### Density of SiO2 (I-42d) as a function of biaxial strain in the (001) plane

This section determines, by PET-OMAD-S calculations in UPET, the biaxial strain in the (001) plane that brings the density of SiO2 (I-42d) to 2.231 g/cm³ within 0.010 g/cm³. Calculations are available only at the following settings: -3, -1.5, 0, +1.5 and +3 %.

The first run, at 0 %, gives 2.181 g/cm³. Present result: too low. Relevant relation: stretching a crystal usually lowers its density. Next setting: -1.5 %. Result at -1.5 %: 2.237 g/cm³. The result lies within the tolerance, so the search ends here.